The aim is to identify, among 9 iron-doped crystals, a crystal with a change in volume per atom within 0.060 % of -0.996 %. The change in volume per atom is obtained with EAM in LAMMPS 22 Jul 2025 for a single candidate at a time. The table below gives, for each candidate, the distance to the site's neighbours obtained in earlier calculations.

```
candidate  crystal structure                      defect  mean distance to neighbours (Å)
Ag                       fcc  Fe-doped, cell of 27 atoms                           2.8494
Co13Pt3                P-6m2  Fe-doped, cell of 48 atoms                           2.5178
AuPt3             Cu3Au type  Fe-doped, cell of 32 atoms                           2.7344
Ti                       hcp  Fe-doped, cell of 36 atoms                           2.8756
Ni3Pt2                  C2/m  Fe-doped, cell of 30 atoms                           2.5754
Au                       fcc  Fe-doped, cell of 27 atoms                           2.8345
CoCuAg                  P3m1  Fe-doped, cell of 27 atoms                           2.6686
AlPt3             Cu3Au type  Fe-doped, cell of 32 atoms                           2.7206
TaNi5                  F-43m  Fe-doped, cell of 24 atoms                           2.7573
```

Among iron-doped crystals, a larger distance to the site's neighbours has generally gone together with a smaller change in volume per atom in earlier results, and the search makes use of this.

The search begins with Fe-doped TaNi5. Its change in volume per atom is calculated to be 0.159 %. A larger distance to the site's neighbours is called for, as the last value was too high. For Fe-doped Ti, with a distance to the site's neighbours of 2.8756 Å, the calculation gives -1.246 %. A straight line through the preceding two results points to a distance to the site's neighbours of about 2.8546 Å. The candidate nearest this value is Fe-doped Ag (2.8494 Å), for which -1.016 % is obtained. This value agrees with the target of -0.996 % within the tolerance, so this crystal is the one sought.